Calculations with PET-MAD-S 1.6 in UPET were run on one candidate at a time to find which of 11 films that contain selenium had a surface energy of 0.20 J/m², within 0.03 J/m².

For each candidate, mean nearest-neighbour distance was available from earlier calculations and is shown here.

```
candidate        crystal structure    film  mean nearest-neighbour distance (Å)
SnPbSeS(11-20)                 R3m   4.2 Å                                 2.68
Ag2SnTe2Se(010)             Cmc2_1   6.7 Å                                 2.68
ZnBeSe2(110)                 I-42d   3.9 Å                                 2.20
Li2InSbSe4(100)              I-4m2  13.9 Å                                 2.69
MgZnSeS(11-20)                P3m1   6.1 Å                                 2.34
CdSe(110)              zinc blende   8.6 Å                                 2.60
Zn5SeS4(100)                  Imm2   7.7 Å                                 2.29
Nb2Se3(010)                 P2_1/m   5.2 Å                                 2.53
CoPdSeO(11-20)                 R3m   6.3 Å                                 1.98
Sn2SeS(100)                 Pmn2_1   4.1 Å                                 2.63
PbSe(001)                rock salt  18.3 Å                                 2.87
```

Among films that contain selenium, a larger mean nearest-neighbour distance had mostly gone with a lower surface energy in earlier results, and the choice was guided by this.

The first calculation, for Li2InSbSe4(100), gave 0.25 J/m².

Being too high, the value called for a crystal with a larger mean nearest-neighbour distance. PbSe(001), at 2.87 Å, was chosen and gave 0.20 J/m².

The tolerance was met with this crystal, and the search ended.